The goal is to find the share of Cl replaced by H that gives KCl (rock salt) a density of 1.52 g/cm³, within 0.03 g/cm³. Calculations with PBEsol in VASP are used for this. The calculations can only be done at 0, 25, 50, 75 and 100 %.

The search begins at 25 %. Here the result is 1.87 g/cm³. This value is too high. One run does not show which way to go. So a second run is made at 0 %. It gives 2.03 g/cm³. A linear estimate from the last two runs puts the target near 80 %. The closest setting I can use is 75 %. The result there is 1.58 g/cm³. The direction of the last step was correct. It was just too small. A run further on, at 100 %, gives 1.51 g/cm³. The target of 1.52 g/cm³ is met within the tolerance. The search took four runs.